### Selection among crystals of space group C2 that contain arsenic of a crystal with a prescribed mean nearest-neighbour distance

It is asked which of 9 crystals of space group C2 that contain arsenic has a mean nearest-neighbour distance of 2.52 Å, within 0.01 Å. The mean nearest-neighbour distance is calculated with PBEsol in GPAW for one candidate at a time.

Values of the mean atomic mass, known beforehand for every candidate, are collected in the following table.

| candidate | mean atomic mass (u) |
|---|---|
| AlGa3In2Sb2As4 | 84 |
| In4B2Sb3As3 | 89 |
| KCrAs2S7 | 42 |
| Al2GaIn2As5 | 73 |
| Cd4Ge3SnAs8 | 87 |
| Ta4AsP3 | 111 |
| Al3In4As7 | 76 |
| Zn2Si2AsP3 | 44 |
| TaGaAs | 109 |

For crystals of space group C2 that contain arsenic, a higher mean atomic mass has mostly been found to go with a larger mean nearest-neighbour distance in earlier results, and the choice of the next candidate is guided accordingly. The calculation is first performed for KCrAs2S7, yielding a mean nearest-neighbour distance of 2.31 Å. Since the value falls short of the target, a candidate with a higher mean atomic mass is chosen, namely AlGa3In2Sb2As4 (84 u). The calculation yields 2.54 Å. A straight line through the last two results places the target at a mean atomic mass of about 80 u. Of the candidates left, Al3In4As7 comes nearest, with 76 u, and it gives 2.52 Å. The result lies within the tolerance of the target, so this is the crystal that was looked for, and the search is concluded after three runs.